Target: a volume per atom of 15.631 Å³ within 0.009 Å³ for YRe2SiC (Cmcm). Variable: strain along [100] under uniaxial stress. Calculations: PET-OMat-S, UPET. Restriction: the setting is limited to -1.5, -0.75, 0, +0.75 and +1.5 %.

The first run is at 0 % and gives 15.716 Å³.

The value is too high. Given that stretching a crystal usually gives it more volume, the appropriate next setting is -0.75 %. The run with -0.75 % gives 15.673 Å³.

A straight line through the last two runs reaches the target at about -1.48 %. The nearest available setting is -1.5 %, which gives 15.635 Å³.

This is within the tolerance, and the search ends.